# Finding the right pressure for a chosen lattice parameter a in InAlSb2 (R3m)

At which pressure does the lattice parameter a of InAlSb2 (R3m) reach 4.44 Å, within 0.01 Å? Calculations with PET-MAD-S 1.6+D3(BJ) in UPET 0.3.1 can answer this. Runs were possible at a fixed set of settings only. These were 0, 1, 2 and 4 GPa.

The search begins at 0 GPa, with a result of 4.47 Å. The current value is too high. Here the physics helps, since pressure usually shortens the lattice parameters. The next setting is therefore 2 GPa. It gives 4.41 Å. A linear estimate from the last two results points to about 1.0 GPa. We run the closest setting, 1 GPa, and get 4.44 Å. This is close enough to the target of 4.44 Å. The search stops after three runs.